## Matching a desired mean nearest-neighbour distance within a set of crystals of space group Pmn2_1 that contain nitrogen

We want to find, among 11 crystals of space group Pmn2_1 that contain nitrogen, one whose mean nearest-neighbour distance is 2.0504 Å to within 0.0100 Å. Each candidate is calculated in turn with PET-OMAD-S in UPET 0.3.1.

The mean atomic mass of each candidate is already known and is listed below.

```
candidate  mean atomic mass (u)
Al2PN                      24.7
TiMoN                      52.6
HfTaCN                     96.4
TiNbN                      51.6
ScAlN2                     25.0
ZrTiN                      51.0
Ga2AsN                     57.1
In2PN                      68.7
Ga2PN                      46.1
InAlN2                     42.5
TaNb2N3                    68.1
```

Earlier results help here. Among crystals of space group Pmn2_1 that contain nitrogen, those whose mean atomic mass is higher mostly have a mean nearest-neighbour distance that is larger, and this guides the choice.

A first calculation for In2PN yields a mean nearest-neighbour distance of 2.2605 Å. The value lies above the target, so the next candidate should have a lower mean atomic mass. We choose ScAlN2 (25.0 u) and obtain 1.9666 Å. A linear estimate from the last two results suggests a mean atomic mass near 37.5 u. The closest remaining candidate is InAlN2, at 42.5 u, which yields 1.9492 Å. The result for InAlN2 moved away from the target, against the rule of thumb, so the mean atomic mass is evidently not all that matters. Since the result is too low, we move to Ga2AsN, whose mean atomic mass of 57.1 u is higher. Its result is 2.0835 Å. Joining the two most recent results by a straight line, the target should lie at a mean atomic mass of roughly 53.5 u. We therefore try TiMoN (52.6 u) and obtain 2.0542 Å. This crystal is the one we were looking for, found after five runs.